Screening crystals of space group Cm for a given longitudinal speed of sound

The question is which of 11 crystals of space group Cm has a longitudinal speed of sound within 0.10 km/s of 3.47 km/s. MACE-MPA-0 calculations in MACE 0.3.16 are done for one candidate at a time.

The following table gives the volume per atom of every candidate. These values come from earlier calculations.

| candidate | volume per atom (Å³) |
|---|---|
| Al3In2As4P | 25.0 |
| Zn3CdHg2Se3S3 | 25.0 |
| Al3Ga4As7 | 23.5 |
| Mg2GeSnO6 | 12.2 |
| ScAlIn4N6 | 14.8 |
| In2SiGeO7 | 12.9 |
| Ba2Sr2Si5Sn3 | 28.2 |
| GaIn4Sb4N | 29.6 |
| Sc3GaIn2N6 | 14.5 |
| VW2SiGe5 | 14.9 |
| Hf2Si2SO7 | 12.6 |

Among crystals of space group Cm, a larger volume per atom has mostly gone together with a lower longitudinal speed of sound in earlier results, and the choice was made accordingly.

The first candidate is Sc3GaIn2N6, with a longitudinal speed of sound of 6.20 km/s.

Too high a value calls for a larger volume per atom. The next candidate, GaIn4Sb4N with 29.6 Å³, gives 3.54 km/s.

With this result the search is complete: this crystal is the one required.